Determination of the pressure at which Sr2MgTeO6 (P4/mmm) attains a given band gap

For Sr2MgTeO6 (P4/mmm), the band gap depends on the pressure. The aim is to find the setting that gives 0.191 eV within a tolerance of 0.005 eV, and HSE03 calculations in the unnamed code are used for this. Before the values were computed, the structures were relaxed with r2SCAN. The settings at which a calculation may be performed are restricted to 0, 2, 4 and 6 GPa.

A first run is made at 0 GPa, and a value of 0.153 eV is obtained. The first run is made at an extreme setting and yields a value that is too low. The remaining settings all lie on one side of it, so 2 GPa is chosen next. The result is 0.191 eV. The result agrees with the target within the tolerance, so the search is stopped after two runs.